A search of crystals of space group Imm2 for a given mean nearest-neighbour distance

This experiment searches 10 crystals of space group Imm2 for a mean nearest-neighbour distance of 2.4788 Å, allowing 0.0300 Å either way. Each candidate is calculated separately with PBE, using VASP.

Known values of the mean atomic mass for the candidates are as follows.

| candidate | mean atomic mass (u) |
|---|---|
| Cd5TeSeS3 | 86 |
| ZrTiNbN3 | 46 |
| NbVO4 | 35 |
| MgZn6CdO8 | 41 |
| Li3GeC2 | 20 |
| SiGe4Sn | 73 |
| AlB4Sb5 | 68 |
| ZrAl2PbO6 | 45 |
| ZrHfNb2VN5 | 58 |
| Ti3Nb | 59 |

Earlier results for crystals of space group Imm2 show that those with a higher mean atomic mass mostly have a larger mean nearest-neighbour distance. This guides the choice of the next candidate. We start with Ti3Nb. Its mean nearest-neighbour distance comes out as 2.7557 Å. The result lies above the target, which points to a lower mean atomic mass. The next candidate is MgZn6CdO8, with 41 u, and it gives 1.9853 Å. A linear estimate from the last two results places the target near a mean atomic mass of 53 u. The closest remaining candidate is ZrHfNb2VN5, with 58 u, which yields 2.1832 Å. The search is concluded at this step. Given the rule that guided it and the values obtained, the mean atomic mass sought lies between 58 u and 59 u. Among the candidates that have not been tried, there is none in this range. For comparison, the closest result was that of Ti3Nb, at 2.7557 Å, after three runs in total.